The aim is to find, among 9 sulfur vacancies in crystals that contain sulfur, one whose defect formation energy is 2.115 eV to within 0.060 eV. Each candidate is calculated in turn with r2SCAN+D3(BJ), using VASP.

For each candidate, the maximum shift of a host atom from earlier calculations is as follows.

```json
[
  {"candidate": "TiMoTe2S2", "crystal structure": "P-6m2", "defect": "S vacancy, cell of 23 atoms", "max. shift of a host atom (Å)": 1.399},
  {"candidate": "W3MoS8", "crystal structure": "Pmm2", "defect": "S vacancy (site 3 of 4), cell of 23 atoms", "max. shift of a host atom (Å)": 0.049},
  {"candidate": "TiMoSe2S2", "crystal structure": "P3m1", "defect": "S vacancy (next to 3 Ti), cell of 23 atoms", "max. shift of a host atom (Å)": 0.677},
  {"candidate": "VWS4", "crystal structure": "P-6m2", "defect": "S vacancy (next to 3 W), cell of 23 atoms", "max. shift of a host atom (Å)": 0.047},
  {"candidate": "ZrTi2S6", "crystal structure": "P-3m1", "defect": "S vacancy (site 1 of 3), cell of 35 atoms", "max. shift of a host atom (Å)": 0.035},
  {"candidate": "W2MoTeS5", "crystal structure": "Cm", "defect": "S vacancy (site 1 of 5), cell of 26 atoms", "max. shift of a host atom (Å)": 0.082},
  {"candidate": "WMoSe2S2", "crystal structure": "Cm", "defect": "S vacancy (site 3 of 4), cell of 23 atoms", "max. shift of a host atom (Å)": 0.069},
  {"candidate": "Mo4Te3S5", "crystal structure": "Cm", "defect": "S vacancy (site 5 of 5), cell of 23 atoms", "max. shift of a host atom (Å)": 0.116},
  {"candidate": "TaWS4", "crystal structure": "P-6m2", "defect": "S vacancy (next to 3 W), cell of 23 atoms", "max. shift of a host atom (Å)": 0.036}
]
```

In earlier results for sulfur vacancies in crystals that contain sulfur, the ones whose maximum shift of a host atom is larger mostly have a defect formation energy that is lower, so the maximum shift of a host atom is a useful guide here.

We start with the S vacancy in ZrTi2S6, which gives a defect formation energy of 3.720 eV. The value lies above the target, and the S vacancy in TiMoTe2S2, whose maximum shift of a host atom of 1.399 Å is larger, is tried next. The result is 1.131 eV. Too low a value calls for a smaller maximum shift of a host atom. The candidate the S vacancy in TiMoSe2S2, with 0.677 Å, is calculated next and gives 2.115 eV. That fits the target of 2.115 eV, so this crystal is the answer.